Al5As4P (Imm2): finding the share of As replaced by Sb that gives the wanted formation energy

I want to know at which share of As replaced by Sb the formation energy of Al5As4P (Imm2) reaches −0.349 eV/atom, within 0.010 eV/atom. I answer this with PET-OMat-S calculations in UPET. The available runs cover 0, 25, 50, 75 and 100 % and nothing in between.

My first calculation is at 25 %. It gives −0.422 eV/atom. Since the result is too low and one point gives no direction, I add a run at 75 %. It gives −0.278 eV/atom. A straight line through the last two runs reaches the target at about 50 %. The nearest setting available is 50 %, which gives −0.345 eV/atom. That is within the tolerance, so I ended the search here after three runs.